For TaNb4Ru5 (P2/m), the question is at which pressure the lattice parameter c reaches 7.3762 Å, within 0.0030 Å. Calculations with PBEsol in GPAW answer it one run at a time. The calculations can only be carried out at a fixed set of settings, namely 0, 2.5, 5 and 7.5 GPa.

The first run, at 0 GPa, gives 7.4202 Å. With the current result too high, physics offers a clear hint: pressure usually shortens the lattice parameters. Following that hint, the search moves to 2.5 GPa, which gives 7.3982 Å.

Following a straight line through the latest two runs leads to roughly 5.0 GPa. At 5 GPa, the closest setting, the value is 7.3769 Å. This is close enough to the target of 7.3762 Å, so the search stops after three runs.

Here are the same runs again, set out in a table in the sequence in which they were done.

```
pressure (GPa),c (Å)
0,7.4202
2.5,7.3982
5,7.3769
```